**Finding the strain along [0001] under uniaxial stress that gives Si7GeC8 (P3m1) a target volume per atom**

The question is at which strain along [0001] under uniaxial stress the volume per atom of Si7GeC8 (P3m1) reaches 10.64 Å³, within 0.01 Å³. I answered it with PBE calculations in VASP. The settings available are -2.25, -1.5, -0.75 and 0 %. No other values can be run.

Starting at −2.25 %, the run gives 10.51 Å³. At this point the result is too low. The physics helps here: stretching a crystal usually gives it more volume. So −0.75 % is the sensible next step, and it returns 10.64 Å³. That is within the tolerance, so the search stops here.